At which share of In replaced by Al does the mean nearest-neighbour distance of In2CoNi (P4/mmm) come to 2.48 Å, within a tolerance of 0.01 Å? To answer this, a series of PBEsol calculations was run in the unnamed code. Calculations are available only at 0, 25, 50, 75 and 100 %, so the answer can be given only in terms of these settings.

The search begins at 50 %, where the calculation yields 2.57 Å. This is too high, and a single run does not show in which direction the setting should move, so a second run is made at 100 %, giving 2.46 Å. The target therefore lies between the results at 50 % and 100 %, so the next run is made at 75 %, between the two, and gives 2.48 Å. No further calculation is required, as this result already lies within the tolerance.

The table below summarises these runs, each listed in its place in the sequence of the work.

```
share replaced (%)  mean nearest-neighbour distance (Å)
50                                                 2.57
100                                                2.46
75                                                 2.48
```